The goal is a heat capacity at 300 K of 18.77 J/(K·mol of atoms) for BeSe (zinc blende), give or take 0.07 J/(K·mol of atoms). The question is what pressure gets there. We use PET-OMAD-S calculations in UPET 0.3.1 to find out. Runs were possible at a fixed set of settings only. These were 0, 4, 8 and 12 GPa.

The search begins at 12 GPa, with a result of 18.38 J/(K·mol of atoms). With 4 GPa, the value is 19.28 J/(K·mol of atoms). This setting comes next because the first run, at one end of the range, gave a value that was too low. Only one side was left to try. A linear estimate puts the target at roughly 8.5 GPa. We try 8 GPa, the nearest setting, and get 18.80 J/(K·mol of atoms). That is within the tolerance, and the search ends.